**Finding a crystal with a target mean nearest-neighbour distance among crystals of space group P-3m1**

I looked for a crystal among 12 crystals of space group P-3m1 whose mean nearest-neighbour distance is 2.835 Å to within 0.030 Å, computing one at a time with CHGNet 0.3.0 in the chgnet package.

Known mean atomic mass of each candidate:

```
candidate   mean atomic mass (u)
Ga3InCu4O8                    44
MnNi2O3                       37
Y2Se3                         83
HfTi3AlN3                     49
Gd2O3                         72
K3BrCl2                       45
BaCd2P2                       85
Gd2SeO2                       85
La2O3                         65
Cs2SnF6                       55
SiGe                          50
Mg2NbO3                       32
```

Among crystals of space group P-3m1, those with a higher mean atomic mass have mostly had a larger mean nearest-neighbour distance in earlier results. That guides which candidate to try. First candidate Cs2SnF6, result 2.278 Å. As the value fell short of the target, Y2Se3, whose mean atomic mass is higher at 83 u, was calculated next and gave 2.842 Å. This crystal fits, so the search stops.